# Tuning the transverse strain of Al4As3PO16 (I-4) by strain along [001] under uniaxial stress

The aim is to find the strain along [001] under uniaxial stress at which Al4As3PO16 (I-4) has a transverse strain of 1.17 % to within 0.10 %. Each run is a PBE calculation in VASP 6.6.1. Calculations are available only at -3, -1.5, +1.5 and +3 %.

The first run, at +1.5 %, gives −0.55 %. The value so far is too low. Since a crystal that is stretched in one direction usually shrinks across it, the next run uses −1.5 %, which gives 0.56 %. A straight line through the last two runs reaches the target at about −3.1 %. The nearest available setting is −3 %, which gives 1.13 %. That matches the target of 1.17 % within the tolerance, and the search stops here.